Target density for Mn6CuPt5 (Pmmm): a scan over biaxial strain in the (010) plane

We seek the biaxial strain in the (010) plane for which the density of Mn6CuPt5 (Pmmm) equals 13.011 g/cm³ within 0.010 g/cm³. The calculations are done with MACE-MPA-0 using MACE 0.3.16. Runs were possible only at the settings -2.4, -1.6, -0.8 and 0 %.

A first calculation at 0 % returns 12.777 g/cm³. The result so far is too low. It is known that stretching a crystal usually lowers its density. The next run therefore uses -0.8 %. It gives 12.851 g/cm³. Fitting a straight line to the last two runs points to about -2.53 %. We take -2.4 % as the nearest option. The result is 13.006 g/cm³. The result is within the tolerance. No further runs are needed.